The task is to find the thickness of a hydrogen-capped film with (110) faces for which the band gap of SiC (zinc blende) equals 2.9 eV, allowing 0.1 eV. Runs are done with GLLB-SC in GPAW. All crystal structures had first been relaxed with r2SCAN. Only 6.2, 9.2, 12.3 and 15.4 Å can be run, and nothing else is available.

Run 1, at 12.3 Å, gives 3.1 eV.

Since the value is too high and one run cannot show the trend, a run at 6.2 Å follows. It gives 4.1 eV.

The value moved the wrong way. Switched to the opposite side, 15.4 Å, which gives 2.9 eV.

This is close enough to 2.9 eV, so the search ends here, after three runs.